Using PBEsol in GPAW, we calculate the maximum gap near the Fermi level of 12 point defects in crystals that contain bromine one at a time until we find one that reaches 1.38 eV within 0.10 eV. The table below gives the change in volume per atom of every candidate, taken from earlier calculations.

| candidate | crystal structure | defect | change in volume (%) |
|---|---|---|---|
| CsGeI2Br | Pmm2 | 12.5% Se | -3.1 |
| CsRbIBr | P4/mmm | S-doped, cell of 32 atoms | -0.4 |
| CsBrF4 | Immm | Se-doped, cell of 24 atoms | -0.3 |
| RbBr | rock salt | 6.25% S | -0.4 |
| Cs2IBr | I4/mmm | Te-doped, −0.8% biaxial strain in the (001) plane, cell of 32 atoms | 1.0 |
| NaAgBr2 | R-3m | I-doped, cell of 28 atoms | 1.6 |
| Li2BrCl | Imma | Se-doped, cell of 32 atoms | 0.0 |
| Na4BrCl3 | Pm-3m | Te-doped, cell of 32 atoms | 3.4 |
| SrLi4Se2Br2 | P4/mmm | Cl-doped, cell of 36 atoms | 0.0 |
| Ca2Br3Cl | Pm | Bi-doped, cell of 24 atoms | 0.9 |
| LiBr | wurtzite | Na-doped, cell of 36 atoms | 1.9 |
| CsGeBr3 | R3m | Al-doped, cell of 35 atoms | -2.2 |

Our choice is guided by earlier results for point defects in crystals that contain bromine, in which a larger change in volume per atom mostly went along with a larger maximum gap near the Fermi level.

For the first candidate, CsGeI2Br with 12.5% Se, the maximum gap near the Fermi level comes to 0.47 eV. To raise the result, a candidate with a larger change in volume per atom is selected: S-doped CsRbIBr (-0.4 %), giving 2.96 eV. By a linear estimate from the last two results, the target should lie at a change in volume per atom of about -2.1 %. The candidate left that comes nearest is Al-doped CsGeBr3, with -2.2 %, and its result is 1.38 eV. The result lies close enough to the target of 1.38 eV, and this crystal is therefore the one sought.